Among 13 crystals that contain cadmium, I looked for one with a minimum direct gap of 1.379 eV, within 0.100 eV. I calculated the minimum direct gap with HSE06@PBE in GPAW, one candidate at a time. I took the crystal structures as relaxed with PBEsol and did not relax them again. Each candidate is listed below with its mean atomic mass, known in advance.

| candidate | structure | mean atomic mass (u) |
|---|---|---|
| CdPbS2O6 | Pm | 48 |
| Zn6Cd2SeS7 | P3m1 | 58 |
| MgCd3Te4 | P-4m2 | 109 |
| ZnBe2Cd3Se6 | P1 | 75 |
| CsCdF3 | cubic perovskite | 60 |
| Mg2ZnCdO4 | P-4m2 | 36 |
| Cd2SeS | P-4m2 | 84 |
| CdPb2Te3 | C2 | 152 |
| RbKY2Cd2As4 | Cm | 83 |
| InCdSbS4 | I-4 | 68 |
| MgZn2CdS4 | Cm | 49 |
| ZnCdO2 | Pmn2_1 | 52 |
| Cd4Pb4SeS7 | Cm | 99 |

Among crystals that contain cadmium, the earlier calculations mostly pair a higher mean atomic mass with a smaller minimum direct gap. I applied this rule only to crystals that contain cadmium when choosing the next candidate.

1. For the first candidate, Cd4Pb4SeS7, I obtained 2.246 eV.
2. The value lies above the target, so I went on to MgCd3Te4, whose mean atomic mass is higher (109 u). It gave 1.853 eV.
3. Since the result was too high, the next candidate needed a higher mean atomic mass. I chose CdPb2Te3, with 152 u, and got 1.415 eV.

This crystal is the one I was looking for, so the search ends here.